The volume per atom of Ba2LaNbO6 (C2/m) depends on the biaxial strain in the (100) plane. Runs with PBEsol in VASP 6.6.1 are used to find where it comes to 15.464 Å³, within 0.040 Å³. Runs can only be done at -3, -2, -1 and 0 %. Nothing in between is available.

The search begins at −3 %, with a result of 15.358 Å³. The value so far is too low. Since stretching a crystal usually gives it more volume, the next run moves to −1 %, which gives 15.733 Å³. The linear estimate from the last two runs puts the target near −2.4 %. We run at −2 %, the closest setting, and obtain 15.540 Å³. The search ends without a setting inside the tolerance. 15.464 Å³ falls between the results for −3 % and −2 %. Closest: −2 %, with 15.540 Å³. Interpolating linearly between the two gives roughly −2.4 %.